The question: at which pressure does the minimum direct gap of ScAlO3 (C2/c) reach 4.514 eV, within 0.004 eV? Calculations with r2SCAN in VASP answer it. Only the settings 0, 4, 8 and 12 GPa are open to us.

The starting point is 8 GPa. There the value is 4.573 eV.

This value is too high. One run does not show which way to go. So a second run is made at 0 GPa, and it gives 4.516 eV. That result is close enough to the target of 4.514 eV. The search stops here.